### Search among crystals of space group Amm2 that contain nitrogen for a crystal with the wanted shear modulus

The question is which of 9 crystals of space group Amm2 that contain nitrogen has a shear modulus of 47.88 GPa, to within 4.00 GPa. The shear modulus is calculated for one candidate at a time with PET-OMAD-S in UPET.

Earlier calculations give the following values of volume per atom for the candidates.

```
candidate,volume per atom (Å³)
Sc3Ta3AlGaN2,15.229
Sc3Ta3Ga2N2,15.061
Ca4InAuN2,20.288
Nb3CN2,11.505
Ti2NbCN2,9.933
Al4P3N,17.511
ZrNb3CN3,11.008
HfTi3N2,12.802
ZrHf3CN3,11.687
```

For crystals of space group Amm2 that contain nitrogen, earlier data show a lower shear modulus mostly accompanying a larger volume per atom. That trend informs which candidate comes next.

First up is Sc3Ta3Ga2N2, which gives 76.28 GPa.

As the result is above the target, the next candidate should have a larger volume per atom. Sc3Ta3AlGaN2, at 15.229 Å³, comes out at 72.21 GPa.

That is too high, so a crystal with a larger volume per atom is next: Al4P3N, whose volume per atom is 17.511 Å³. It gives 48.37 GPa.

This crystal is the one sought, and the search ends.